For ZrHfN2 (P-6m2), the goal is a volume per atom of 11.945 Å³, with a tolerance of 0.005 Å³. The setting to vary is the strain along [1-100] under uniaxial stress, and each run is a PBE calculation in VASP 6.6.1. The available runs cover -0.5, 0, +0.5 and +1 % and nothing in between.

Starting from -0.5 %, the calculation gives 11.875 Å³. It is known that stretching a crystal usually gives it more volume. With the current value too low, the search moves to 0 % and obtains 11.908 Å³. The last two results, joined by a straight line, suggest about +0.56 %. At +0.5 %, the nearest setting on offer, the value is 11.943 Å³. The value meets the target of 11.945 Å³ within the tolerance. The search is complete after three runs.